**Search among crystals of space group R-3m that contain fluorine for a crystal with the wanted volume per atom**

The goal is a volume per atom of 9.753 Å³, with a tolerance of 0.300 Å³. We go through 14 crystals of space group R-3m that contain fluorine one at a time and calculate the volume per atom with PBEsol in Quantum ESPRESSO.

Below, each candidate appears with its known mean atomic mass.

\begin{tabular}{lr}
\hline
candidate & mean atomic mass (u) \\
\hline
Na4LiF5 & 19.4 \\
InOF & 49.9 \\
NaHF2 & 15.5 \\
NaIF2 & 47.0 \\
BaCdF4 & 54.3 \\
Co2PF & 42.0 \\
NaClF2 & 24.1 \\
LaYCF & 64.7 \\
NaInF2 & 44.0 \\
Na2ClF & 25.1 \\
LaAgF4 & 53.8 \\
LiIn4F5 & 56.1 \\
Li4NF & 10.1 \\
BaMgF4 & 39.6 \\
\hline
\end{tabular}

The choice follows a trend in earlier results for crystals of space group R-3m that contain fluorine: where the mean atomic mass is higher, the volume per atom is mostly larger as well.

The search begins with Na2ClF. Its volume per atom comes out at 17.042 Å³.

Since the value is too high, the next choice is Li4NF, with a lower mean atomic mass of 10.1 u. The calculation returns 9.860 Å³.

The search therefore ends with this crystal as the one sought.